A search of crystals that contain lanthanum for a chosen maximum zone-centre phonon frequency without LO shift

This entry searches 15 crystals that contain lanthanum for one whose maximum zone-centre phonon frequency without LO shift is 782.8 cm⁻¹ to within 30.0 cm⁻¹. Candidates are calculated one after another with r2SCAN, using the unnamed code.

Earlier calculations give the volume per atom of each candidate, as listed in the table below.

| candidate | volume per atom (Å³) |
|---|---|
| LaAuPb (P6_3mc) | 27.351 |
| RbLaS2 (R-3m) | 30.895 |
| LaS (rock salt) | 25.522 |
| La2CdCu (P4/mmm) | 27.069 |
| KLaHf2O6 (Amm2) | 13.882 |
| Ba2LaTaO6 (R-3) | 16.197 |
| LaLuSe3 (Pnma) | 27.505 |
| La2Si2O7 (P2_1/m) | 14.813 |
| LaCuO2 (P6_3/mmc) | 18.088 |
| LaAsO4 (I4_1/amd) | 14.982 |
| LaAs (rock salt) | 29.809 |
| LaTa3O9 (Pnma) | 12.202 |
| LaPd2Ge2 (I4/mmm) | 19.472 |
| LaSc2S4Br (P4/mmm) | 29.510 |
| LaAu (Cmcm) | 27.709 |

For crystals that contain lanthanum, earlier calculations indicate that where the volume per atom is larger, the maximum zone-centre phonon frequency without LO shift is mostly lower. This trend steers the search.

The crystal LaAuPb comes first, and its maximum zone-centre phonon frequency without LO shift turns out to be 137.5 cm⁻¹.

To bring the result up, a crystal with a smaller volume per atom is needed, and La2Si2O7, with a volume per atom of 14.813 Å³, gives 1026.1 cm⁻¹.

By a linear estimate from the last two results, the target corresponds to a volume per atom near 18.246 Å³. The closest remaining candidate is LaCuO2 (18.088 Å³), which yields 709.5 cm⁻¹.

A straight line through the last two results puts the target at a volume per atom of about 17.330 Å³. Of the candidates left, Ba2LaTaO6 comes nearest, at 16.197 Å³, and gives 785.0 cm⁻¹.

The result lies within the allowed deviation from the target, and this crystal ends the search.